Which of 9 elemental crystals has a transverse speed of sound of 1.4 km/s, within 0.1 km/s? To find out, the transverse speed of sound is calculated for one candidate at a time with PET-OMat-S in UPET. Each candidate's mean nearest-neighbour distance is available from earlier calculations, and the table that follows sets these values side by side.

| candidate | structure | mean nearest-neighbour distance (Å) |
|---|---|---|
| La | fcc | 3.7283 |
| Co | fcc | 2.4863 |
| Te | P3_221 | 2.8853 |
| Sc | hcp | 3.2095 |
| Fe | bcc | 2.4547 |
| Al | fcc | 2.8533 |
| Mn | fcc | 2.5096 |
| Si | Cmcm | 2.3533 |
| Ge | I4_1/amd | 2.6565 |

Since earlier results for elemental crystals show that a larger mean nearest-neighbour distance mostly goes with a lower transverse speed of sound, the mean nearest-neighbour distance of each candidate serves as a guide in choosing which one to try.

For the first candidate, Al, the transverse speed of sound is found to be 3.1 km/s.

Because the last value is too high, the next candidate should have a larger mean nearest-neighbour distance. La, at 3.7283 Å, is chosen and yields 1.3 km/s.

This crystal is therefore the one the search was looking for.